Question: at which share of S replaced by Te does the lattice parameter a of PtS (P4_2/mmc) reach 3.9359 Å, within 0.0200 Å? Calculations with PBEsol in Quantum ESPRESSO 7.5 answer it. Runs are available only at 0, 25, 75 and 100 %.

Run 1 at 75 % gives 3.7941 Å. The result is too low. One point does not give a direction. So the next run is at 25 %, giving 3.5796 Å. That step went the wrong way. The next run is at 100 % instead. It gives 3.9407 Å. This meets the target of 3.9359 Å. No further runs. For exactly 3.9359 Å, interpolation between runs gives about 99.2 %.